### Adjusting the pressure to reach a target band gap in TiSiO4 (F-43m)

For TiSiO4 (F-43m), the aim was to find the pressure at which the band gap reaches 4.29 eV, to within 0.01 eV. The calculations were made with PBE in Quantum ESPRESSO 7.5. The structures were not relaxed in these calculations but had been relaxed with PBEsol before. Only the settings 0, 1.5, 3 and 6 GPa can be run, and no values in between.

A first run at 0 GPa gave a value of 4.14 eV. 1.5 GPa was tried next, because the first run, made at the end of the range of settings, gave a value that was too low and left candidates on one side only. It gave 4.22 eV. Drawing a straight line through the last two results, one arrives at about 2.8 GPa. The closest setting available is 3 GPa, and it gave 4.29 eV. With this result the target is met within the tolerance, after three runs.